Which of 14 crystals that contain antimony has a longitudinal speed of sound of 3.6 km/s, within 0.1 km/s? The longitudinal speed of sound is calculated for one candidate at a time with PET-OMat-S in UPET 0.3.1. Known from earlier work, the mean nearest-neighbour distance of each candidate is shown below.

```
candidate,structure,mean nearest-neighbour distance (Å)
AlInBSb3,Cc,2.471
Al3GaB2Sb6,P31m,2.470
AlGa6Sb4As3,R3m,2.563
In12BiSb2As3P6,P1,2.634
AlGa2Sb2P,Imm2,2.558
AlGa2SbP2,P3m1,2.428
Al3GaSb2As2,P-4m2,2.572
Ga3In4Sb4As3,Cm,2.639
Ga4SbAsP2,R3m,2.438
GaIn2BSb4,R3m,2.597
Pt4Bi3Sb5,R3,2.737
ErSbO4,I-4m2,2.034
FeCuSbAs,P3m1,2.474
Al4SbAs2P,Pm,2.467
```

Within crystals that contain antimony, earlier results link a larger mean nearest-neighbour distance to a lower longitudinal speed of sound in most cases. This points the search to the next candidate. The first candidate is AlGa2SbP2, with a longitudinal speed of sound of 5.2 km/s. This is too high, so a crystal with a larger mean nearest-neighbour distance is next: Pt4Bi3Sb5, with 2.737 Å. It gives 3.5 km/s. This result lies within the tolerance, which identifies the crystal being searched for.